**Selecting from crystals with the zinc-blende structure by cohesive energy**

The question is which of 10 crystals with the zinc-blende structure reaches a cohesive energy of 2.445 eV/atom, with a tolerance of 0.060 eV/atom. Candidates are calculated individually with Hartree-Fock in VASP 6.6.1. Geometries come from a prior relaxation with r2SCAN. The mean atomic mass is already known for every candidate and is listed below.

| candidate | mean atomic mass (u) |
|---|---|
| MgSe | 51.6 |
| CaSe | 59.5 |
| AlAs | 51.0 |
| ZnTe | 96.5 |
| AlP | 29.0 |
| BAs | 42.9 |
| InP | 72.9 |
| AlN | 20.5 |
| GaP | 50.3 |
| GaN | 41.9 |

The candidates are crystals with the zinc-blende structure. For such crystals with the zinc-blende structure, earlier results link a higher mean atomic mass with a lower cohesive energy in most cases. The choice relies on this link. The search starts with AlAs, which gives 2.318 eV/atom. The result is too low, so the next candidate has a lower mean atomic mass: GaP, at 50.3 u. It gives 2.040 eV/atom. The result for GaP moved away from the target, against the rule of thumb, so mean atomic mass alone does not decide the outcome. The search continues. Since the value is below the target, a crystal with a lower mean atomic mass is chosen next. This is GaN (41.9 u), which gives 2.456 eV/atom. This crystal is the one that was looked for, and the search ends here.